Candidates: 8 crystals of space group P422 that contain oxygen. Target lattice parameter a 5.084 Å ± 0.007 Å. One calculation per candidate, MACE-MPA-0, MACE. Candidates with their known mean atomic mass:

| candidate | mean atomic mass (u) |
|---|---|
| HfTi2VO8 | 38 |
| HfTi2NbO8 | 41 |
| HfNbGe2O8 | 45 |
| HfTi2MoO8 | 42 |
| ZrHfGe2O8 | 45 |
| ZrHfNb2O8 | 49 |
| ZrHfTi2O8 | 41 |
| HfTi2GeO8 | 40 |

Earlier results for crystals of space group P422 that contain oxygen show that a higher mean atomic mass mostly goes with a larger lattice parameter a. This guides the choice of candidates here.

Run 1, HfTi2NbO8: lattice parameter a 5.074 Å. Below target, so higher mean atomic mass next: HfTi2MoO8, mean atomic mass 42 u, gives 5.081 Å. This is the crystal sought. Search closed.